Tuning the minimum direct gap of CS2 (rutile) by pressure

At which pressure does the minimum direct gap of CS2 (rutile) reach 3.515 eV, within 0.020 eV? Calculations with HSE06 in the unnamed plane-wave code answer this. Relaxation of the crystal structures had been done with r2SCAN+rVV10 before the present calculations. Calculations can be done at 0, 0.5, 1, 1.5 and 2 GPa and at no other setting.

The first value, obtained at 0 GPa, is 3.777 eV. A value that is too high at the outermost setting leaves a single direction open. The search therefore continues with 1 GPa and obtains 3.503 eV.

The result lies close enough to 3.515 eV, so the search stops after two runs. By interpolation between the runs, exactly 3.515 eV corresponds to about 0.956 GPa.